**Searching among crystals of space group R3m for a crystal with a target elastic constant C12**

Target: an elastic constant C12 of 42.44 GPa, within 3.00 GPa, among 10 crystals of space group R3m. Method: MACE-MPA-0+D3(BJ) in MACE, one candidate per run. For each candidate, the table lists the volume per atom obtained in earlier calculations.

| candidate | volume per atom (Å³) |
|---|---|
| ZnGeN2 | 11.8 |
| Al2GaIn4P7 | 23.4 |
| Zn2Al2CdO6 | 11.3 |
| CuSiBiS | 22.5 |
| Ga2AsP | 21.5 |
| CuSiAsS | 18.6 |
| Sb2Te2S | 28.4 |
| Ga4In3Sb4As3 | 28.7 |
| CdHgSeS | 27.5 |
| CuSiSbS | 21.3 |

Among crystals of space group R3m, a larger volume per atom has mostly gone together with a lower elastic constant C12 in earlier results. The search uses this as a guide. Starting with Ga2AsP, the calculated elastic constant C12 is 53.99 GPa. Since the value is too high, the next crystal should have a larger volume per atom. The choice is Al2GaIn4P7, at 23.4 Å³, and it yields 58.11 GPa. This runs against the rule of thumb: the result for Al2GaIn4P7 lies further from the target. The volume per atom is therefore not the only thing that matters, and the search proceeds. Because the last result exceeds the target, CdHgSeS is taken next for its larger volume per atom of 27.5 Å³. Its result is 41.76 GPa. With this the search is complete. This crystal meets the target of 42.44 GPa within the tolerance.